For ZrSeS (P3m1), the biaxial strain in the (0001) plane giving a density of 4.619 g/cm³ within 0.010 g/cm³ is searched for, using r2SCAN+D3(BJ) as implemented in VASP. The settings considered here are restricted to 0, +1, +2 and +3 %.

Starting at 0 %, the calculation gives 4.645 g/cm³.
It is known that stretching a crystal usually lowers its density. With the current value too high, the calculation was therefore repeated at +1 %, which yielded 4.575 g/cm³.
Between the neighbouring settings 0 % and +1 %, the computed values pass the target of 4.619 g/cm³, but neither is within the tolerance. The smallest deviation is found for 0 %, at 4.645 g/cm³. Interpolating linearly between the two gives an estimate of about +0.4 % for the target.